Which of 16 crystals of three elements has a density of states at the Fermi level of 0.243 states/eV per atom, within 0.030 states/eV per atom? We calculate the density of states at the Fermi level for one candidate at a time, with rev-vdW-DF2 in Quantum ESPRESSO 7.5.

We already have the mean atomic mass for all of them, as listed below.

| candidate | mean atomic mass (u) |
|---|---|
| Sn2PI (Pmc2_1) | 98.82 |
| CuPH4 (Cmmm) | 16.43 |
| CuPbO2 (P4mm) | 75.69 |
| CdGeTe2 (I4/mcm) | 110.06 |
| TaAlW (P-6m2) | 130.59 |
| TiSiS2 (Pmm2) | 35.02 |
| CuBiH4 (Cmmm) | 46.09 |
| CuAsH4 (Cmmm) | 23.75 |
| GeSnTe2 (Pmn2_1) | 111.63 |
| CdGeSe2 (I4/mcm) | 85.75 |
| WAsI (P-6m2) | 128.55 |
| ZnCdO2 (P4/mmm) | 52.45 |
| WSbI (P-6m2) | 144.17 |
| TiSiSe2 (Pmm2) | 58.47 |
| NbAlW (P-6m2) | 101.24 |
| CuSbH4 (Cmmm) | 31.56 |

We can use a trend from earlier results: in crystals of three elements, a higher mean atomic mass usually comes with a higher density of states at the Fermi level.

The first candidate is TaAlW, with a density of states at the Fermi level of 0.622 states/eV per atom. The result is above the target, so we move to a lower mean atomic mass. The crystal CdGeSe2, at 85.75 u, gives 0.440 states/eV per atom. Draw a straight line through the last two results: it reaches the target at a mean atomic mass of about 37.21 u. Among those left, TiSiS2 with 35.02 u is nearest. Its result is 0.170 states/eV per atom. Fitting a straight line to the last two points suggests a mean atomic mass of about 48.74 u. The candidate closest to that is CuBiH4 (46.09 u): 0.210 states/eV per atom. A linear estimate from the last two results points to a mean atomic mass near 55.22 u. The closest remaining candidate is ZnCdO2, at 52.45 u, which gives 0.096 states/eV per atom. The rule of thumb fails for ZnCdO2: its result moved away from the target. The mean atomic mass is not the whole story, so we go on. Since the value is too low, the next candidate has a higher mean atomic mass: CuPbO2 with 75.69 u, giving 0.216 states/eV per atom. That is close enough to the target of 0.243 states/eV per atom, so this crystal is the answer.